To find which of 10 crystals that contain aluminium has an effective hole mass of 0.23 mₑ within 0.03 mₑ, calculations with WC in GPAW were carried out candidate by candidate. The candidates are listed below together with their minimum direct gap, as determined in earlier calculations.

| candidate | minimum direct gap (eV) |
|---|---|
| Al2CdS4 (spinel) | 2.510 |
| ZnAlInTe2S2 (C2) | 0.938 |
| ScAlO3 (R3c) | 4.848 |
| AlCu2BSe4 (I-4) | 1.345 |
| AlP (wurtzite) | 2.329 |
| Al2TeC (I-42d) | 0.630 |
| AlGa4As5 (I-4) | 0.651 |
| ScAlGa2N4 (P3m1) | 2.442 |
| TaAlO4 (Cmmm) | 1.845 |
| CaAlInTe2S2 (C2) | 2.247 |

Earlier results for crystals that contain aluminium show that those with a larger minimum direct gap mostly have a larger effective hole mass. This relation was used to guide the choice of candidates. The calculation for ScAlO3, taken first, gave 1.07 mₑ. A crystal with a smaller minimum direct gap was needed after this high value, and Al2CdS4, at 2.510 eV, was calculated, giving 0.65 mₑ. This result is too high, so a candidate with a smaller minimum direct gap was taken next: AlCu2BSe4, with a minimum direct gap of 1.345 eV. It gave 0.39 mₑ. The target having been exceeded, ZnAlInTe2S2 was chosen for its smaller minimum direct gap of 0.938 eV. Its calculation gave 0.29 mₑ. A straight line through the last two results places the target at a minimum direct gap of about 0.694 eV. Of the remaining candidates, AlGa4As5 comes nearest (0.651 eV), and it gave 0.10 mₑ. The search was concluded without a match. On the basis of the results obtained and the rule by which the search was guided, the sought crystal would be expected to have a minimum direct gap between 0.651 eV and 0.938 eV, but none of the remaining untried candidates falls in that range. The closest value found was that of ZnAlInTe2S2, at 0.29 mₑ.